The aim is to identify which of 11 crystals of space group R3c has a transverse speed of sound of 3.830 km/s, within 0.100 km/s. The transverse speed of sound is calculated for one candidate at a time with PET-OMAD-S in UPET.

The mean atomic mass of each candidate is already known and is listed below.

```
candidate  mean atomic mass (u)
AlInO3                     38.0
LiNbO3                     29.6
Na3SbS3                    41.0
GaInS3                     56.1
AlGaO3                     28.9
In3SbS3                    80.3
NaNbO3                     32.8
InBiS3                     84.0
K3SbS3                     47.9
ScAlO3                     24.0
AlBiO3                     56.8
```

In earlier results for crystals of space group R3c, the mean atomic mass and the transverse speed of sound mostly move in opposite directions: a higher mean atomic mass goes with a lower transverse speed of sound. This trend is used in selecting the next candidate.

1. InBiS3 was calculated first and yielded 1.719 km/s.
2. As the last result is too low, K3SbS3, with a lower mean atomic mass (47.9 u), was calculated next and gave 1.941 km/s.
3. Being below the target, the result points to a lower mean atomic mass. For ScAlO3 (mean atomic mass 24.0 u), the calculation gave 4.936 km/s.
4. A straight line through the last two results put the target at a mean atomic mass of about 32.8 u. Of the remaining candidates, NaNbO3 came nearest (32.8 u) and gave 3.406 km/s.
5. A linear estimate from the last two points places the target near a mean atomic mass of 30.4 u. The closest remaining candidate is LiNbO3, at 29.6 u, which yielded 3.823 km/s.

The value falls within the tolerance, so the search was stopped at this crystal.